We search for the strain along [11-20] under uniaxial stress that brings the transverse strain of SiGe (P-6m2) to 0.126 %, allowing 0.030 %, using PBE in GPAW 26.7.0. Runs are possible only at -1.6, -0.8, +0.8 and +1.6 %, so the answer is limited to these settings.

We start at +1.6 % and obtain −0.353 %. So far the result is too low. It is known that a crystal that is stretched in one direction usually shrinks across it. This points to −0.8 % as the next setting, which yields 0.142 %. This is within the tolerance, so the search stops here. Exactly 0.126 % would occur at about −0.722 %, interpolated between the runs.